This search looks for the share of Hf replaced by Zr that brings the mean nearest-neighbour distance of HfO2 (P2_1/c) to 2.083 Å. A deviation of up to 0.001 Å is accepted. All runs use MACE-MPA-0 in MACE. Only the settings 0, 25, 50, 75 and 100 % were available for the runs.

At 50 %, the calculation yields 2.094 Å. The value is too high. A single run cannot show the trend, so we also run at 25 %. That gives 2.085 Å. The last change helped but was not enough. The next setting is 0 %, which gives 2.080 Å. Neither 0 % nor 25 % gives a result within the tolerance. Their results lie on opposite sides of the target of 2.083 Å. The closest value is 2.085 Å, from 25 %. Linear interpolation between them gives approximately 15 %.